### Finding the share of Fe replaced by Al that gives Fe4Co (I4/m) the wanted lattice parameter a

At which share of Fe replaced by Al does Fe4Co (I4/m) have a lattice parameter a of 6.3759 Å? We accept a deviation of 0.0040 Å. The calculations use PBE in the unnamed code. The available settings are 0, 25, 50 and 75 %. No other values can be used.

Run 1 is at 25 %. We get 6.3852 Å. The result is above the target. To find the direction, we run at 50 %. This gives 6.4269 Å.

The step made things worse. We switch to 0 %, on the other side. This gives 6.3744 Å. This lies within the tolerance. The search took three runs.